Dependence of the lattice parameter c of GaIn3Se2S2 (P3m1) on the pressure

At what pressure does the lattice parameter c of GaIn3Se2S2 (P3m1) come to 15.22 Å, within 0.05 Å? To find out, calculations were run with PBE+D3(BJ) in the unnamed code. Calculations are available only at the settings 0, 1.5, 3 and 6 GPa.

The search begins at 0 GPa, where the result is 16.21 Å.

It is established that pressure usually shortens the lattice parameters. Since the value so far is too high, the search moved to 3 GPa, where the calculation gave 15.56 Å.

A straight line through the last two runs reaches the target at about 4.6 GPa. The nearest available setting is 6 GPa, which gives 15.25 Å.

Since this value is within the tolerance of the target value, no further runs are needed.